The task is to find the share of K replaced by Na at which the density of K2Se (antifluorite) reaches 2.49 g/cm³, within 0.01 g/cm³. SevenNet-l3i5+D3(BJ) calculations in SevenNet 0.13.0 provide the answer. The setup permits calculations at 0, 25, 50 and 75 % and at no other settings.

The search begins at 25 %, which gives 2.44 g/cm³. The value falls short of the target. A single run gives no direction, so we try 75 % next and get 2.62 g/cm³.

The linear estimate from the last two runs puts the target near 39 %. We run the closest setting, 50 %, and get 2.49 g/cm³. That result meets the tolerance, and the search ends after three runs.